The volume per atom of V5P4Br4 (Cm) is to be brought to 19.1 Å³ (tolerance 0.1 Å³) by varying the biaxial strain in the (001) plane. Each run uses PBE in Quantum ESPRESSO. The calculations can be done at -1, 0, +1 and +2 % and at no other settings.

Starting at 0 %, the result is 18.9 Å³.

So far the value is too low. The next run uses +1 %, chosen because stretching a crystal usually gives it more volume. It gives 19.1 Å³.

The target was 19.1 Å³, and this result is within tolerance. Done.